The density of states near the Fermi level of CoMo2 (fluorite) is to be brought to 1.100 states/eV per atom, within 0.006 states/eV per atom, by a suitable choice of pressure. The calculations use r2SCAN in VASP. The calculations start from structures that had been relaxed beforehand with PBEsol. The choice is limited to 0, 4, 8 and 16 GPa, since these are the only settings at which runs can be made.

Starting at 0 GPa, the calculation gives 1.225 states/eV per atom.

The search began at the edge of the available settings, where the result came out too high. This leaves one direction open, and the run with 4 GPa gives 1.191 states/eV per atom.

A linear estimate from the last two results places the target near 14.7 GPa, so the next run is at 16 GPa, the closest setting. It gives 1.099 states/eV per atom.

This is within the tolerance of the target, so the search ends after three runs.